The target is a shortest interatomic distance of 2.242 Å for GaSe (P6_3/mmc), with a tolerance of 0.010 Å. We vary the pressure and compute each setting with r2SCAN+rVV10 in the unnamed plane-wave code. The setup permits runs at -1, 0, 2.1, 4.5, 9, 15, 22.5 and 30 GPa. No intermediate or further settings enter the calculation.

We begin with a run at 0 GPa. It gives 2.432 Å. The current value is too high. Since pressure usually brings the atoms closer together, the search moves to 15 GPa, which gives 2.318 Å.

From a linear estimate through the last two points, the target lies at about 25.0 GPa. At the nearest setting, 22.5 GPa, we find 2.279 Å. A straight line through the two latest runs points to about 29.6 GPa. The closest available setting, 30 GPa, returns 2.245 Å. The result meets the target of 2.242 Å within the tolerance, so the search stops here.